The question addressed here is which of 13 crystals that contain carbon has a minimum direct gap of 1.230 eV, within 0.200 eV. The minimum direct gap is calculated with LDA in VASP, one candidate at a time. The table below gives, for each candidate, the mean nearest-neighbour distance from earlier calculations.

```
candidate,structure,mean nearest-neighbour distance (Å)
Ti3Si5C8,P-4,1.906
Si11C,R3,2.148
TiC,zinc blende,2.014
Si5GeC6,P3m1,1.885
CO2,Fd-3m,1.359
HfC,zinc blende,2.148
Si2CO6,C2,1.479
AlAgC2O6,R-3,1.457
HfSiC2,R3m,1.954
Li2P2C,I4/mmm,1.997
TiSiC2,P6_3mc,1.919
CO2,P6_422,1.378
SnC,R3m,2.173
```

For crystals that contain carbon, earlier results indicate that the minimum direct gap is mostly smaller where the mean nearest-neighbour distance is larger. The choice of the next candidate follows this. Starting with HfC, the calculation gives a minimum direct gap of 0.212 eV. This is too low, so a crystal with a smaller mean nearest-neighbour distance is taken next: Li2P2C, whose mean nearest-neighbour distance is 1.997 Å. It gives 0.805 eV. A straight line through the last two results puts the target at a mean nearest-neighbour distance of about 1.889 Å. Of the remaining candidates, Si5GeC6 comes nearest (1.885 Å), and it gives 3.059 eV. A straight line through the last two results puts the target at a mean nearest-neighbour distance of about 1.976 Å. HfSiC2 comes nearest among those left, at 1.954 Å. It gives 1.168 eV. Having reached the target after four runs, the search ends with this crystal.